### Minimum direct gap across crystals that contain calcium: search for a target value

Sought here is a crystal among 8 crystals that contain calcium with a minimum direct gap of 3.5 eV, within 0.1 eV. Values come from DD-r2SCANH in VASP, one candidate at a time. Relaxation of the structures had been done with HSE06 ahead of these runs.

Known values of mean atomic mass for the candidates are as follows.

```
candidate         structure  mean atomic mass (u)
Ca2ScTaO6             Fm-3m                    40
CaZnO2                 R-3m                    34
CaTaNO2                P4mm                    53
CaSiO3     cubic perovskite                    23
CaAu2SiS4              I222                    74
CaSn2PbO6            P4/mmm                    58
SrCaSn2O6            P4/mmm                    46
BaCaSn2O6            P4/mmm                    51
```

Among crystals that contain calcium, earlier results show that a higher mean atomic mass mostly goes with a smaller minimum direct gap, and the choice follows this.

Starting with Ca2ScTaO6 gives 5.5 eV. That is too high, so a crystal with a higher mean atomic mass is next: CaSn2PbO6, whose mean atomic mass is 58 u. It gives 4.3 eV. Drawing a straight line through the last two points suggests a mean atomic mass of roughly 70 u, so CaAu2SiS4 (74 u) is next. It gives 3.5 eV. After three runs, CaAu2SiS4 gives 3.5 eV, which meets the target of 3.5 eV.